### GaIn3SbP3 (Pm): uniaxial stress against strain along [010] under uniaxial stress

Which strain along [010] under uniaxial stress brings the uniaxial stress of GaIn3SbP3 (Pm) to −0.47 GPa? We accept results within 0.09 GPa. Each run is done with CP2K at the LDA level. The list of possible settings is fixed: -1, -0.5, +0.5 and +1 %. Runs at other settings are not possible.

The first run, at −1 %, gives −0.93 GPa. So far the result is too low. From physics, more stretching needs more tensile stress. The next setting is chosen on the side this points to. −0.5 % gives −0.48 GPa. This matches −0.47 GPa within the tolerance. No further runs are needed.